**Which of the crystals that contain scandium has the wanted formation energy**

The aim is to identify, among 9 crystals that contain scandium, a crystal with a formation energy of -3.16 eV/atom within 0.05 eV/atom, calculating the formation energy of one candidate after another with PBE in the unnamed code.

The table below lists the mean nearest-neighbour distance for each candidate, taken from earlier calculations.

```
candidate     structure  mean nearest-neighbour distance (Å)
Sc2Co2N3Cl3       P-6m2                                 2.16
ScAlO3              R32                                 1.97
ScTi2V             Pmm2                                 2.80
Sc2Ni2N3Cl3       P-6m2                                 2.15
Sc3Tl        Cu3Au type                                 3.21
Sc3AlGa2N6           Cm                                 1.99
Sc2CN            P4/mmm                                 2.30
MgScTlAg          F-43m                                 3.02
ScPb2BiO6         Fm-3m                                 2.26
```

Earlier results for crystals that contain scandium show that those with a larger mean nearest-neighbour distance mostly have a higher formation energy, and this guides the choice of candidates.

Starting with Sc2Co2N3Cl3, the calculation gives -0.57 eV/atom. The value is too high, which points to a smaller mean nearest-neighbour distance. The next choice, ScAlO3 at 1.97 Å, yields -3.17 eV/atom. With this the result falls inside the tolerance, which identifies the crystal that was looked for.